For GaAlN2 (P3m1), the aim is a mean nearest-neighbour distance of 1.896 Å within 0.001 Å. The biaxial strain in the (0001) plane is varied, and each setting is calculated with PET-OMAD-S in UPET. Only the settings -2.4, -1.6, -0.8 and 0 % were available for the runs.

The initial setting is −2.4 %, and it gives 1.889 Å. Because stretching a crystal usually moves its atoms apart, a result that is too low tells us which side of the range to try next. We therefore choose −0.8 % and obtain 1.904 Å. A straight line through the last two runs reaches the target at about −1.65 %. The nearest available setting is −1.6 %, which gives 1.896 Å. This is within the tolerance of the target, so the search ends here.